# Screening crystals of space group R-3m for a given band gap

The task is to pick out, from 17 crystals of space group R-3m, a crystal whose band gap is 5.956 eV within 0.200 eV. Candidates are run one after another with HSE03 in VASP. Before these runs the structures were relaxed with a different method, PBE.

Before starting, the mean atomic mass of each crystal is available, as follows.

| candidate | mean atomic mass (u) |
|---|---|
| Si3Ge3N8 | 29.6 |
| Pb2SeS | 131.4 |
| SiGe3 | 61.5 |
| InCuO2 | 52.6 |
| CaTi4S8 | 37.5 |
| Sn2TeSe | 111.0 |
| GaAlN2 | 31.2 |
| Si2Ge3SnN8 | 36.1 |
| LaAuO2 | 92.0 |
| Li4ICl3 | 32.6 |
| Pb5TeS4 | 129.2 |
| CaTi4Se8 | 66.4 |
| GeSnTe2 | 111.6 |
| ScGaN2 | 35.7 |
| Na2BrCl | 40.3 |
| Li4BrCl3 | 26.8 |
| ScInN2 | 46.9 |

In earlier results for crystals of space group R-3m, a smaller band gap was mostly found together with a higher mean atomic mass. This steers the choice.

First candidate: CaTi4Se8, band gap 0.000 eV.

Since the last result is too low, tried Li4BrCl3 (a lower mean atomic mass, 26.8 u) and got 6.090 eV.

This is the crystal sought (target 5.956 eV). Search stopped after two runs.